The lattice thermal conductivity at 300 K of SrF2 (fluorite) should reach 11.25 W/(m K), within 0.20 W/(m K). The biaxial strain in the (001) plane needed for this is found by PBEsol calculations in Quantum ESPRESSO. The available settings are limited to -2.4, -1.6, -0.8 and 0 %.

At 0 %, the first run yields 8.13 W/(m K). With the value of the first run too low at the extreme setting, the search can proceed in one direction only. It continues with -0.8 %, giving 9.19 W/(m K). Fitting a straight line to the last two runs puts the target near -2.35 %. At -2.4 %, the nearest available setting, the result is 11.22 W/(m K). This lies within the tolerance, and the search is complete.